Calculations with SevenNet-l3i5 in SevenNet were run to find the biaxial strain in its plane that brings the minimum optical phonon frequency of ZrS2 (single layer) to 149.23 cm⁻¹, within 1.00 cm⁻¹. At present, runs can be set up at -1.5, -0.75, 0, +0.75 and +1.5 % only.

At 0 %, the first run gives 156.00 cm⁻¹. One run leaves the direction open, and the value is too high. The second run, at -0.75 %, gives 162.34 cm⁻¹. Drawing a straight line through the last two results puts the target near +0.80 %, so the next run is at +0.75 %. It gives 149.26 cm⁻¹. Since the result falls within the tolerance of the target, the search ends.

Listed in the following table are all runs, in the order they were made.

```
strain (%)  min. optical phonon at Γ (cm⁻¹)
0                                    156.00
-0.75                                162.34
0.75                                 149.26
```